Calculations with PBEsol+D3 in SIESTA are used to locate the pressure at which the lattice parameter a of ZnCdF4 (Cmmm) equals 6.60 Å to within 0.01 Å. Runs are available only at 0, 3, 6, 9 and 12 GPa.

A first calculation at 9 GPa yields 6.66 Å. Because pressure usually shortens the lattice parameters, a value that is too high calls for a move toward 12 GPa. That run gives 6.61 Å. This is within the tolerance, and the search ends.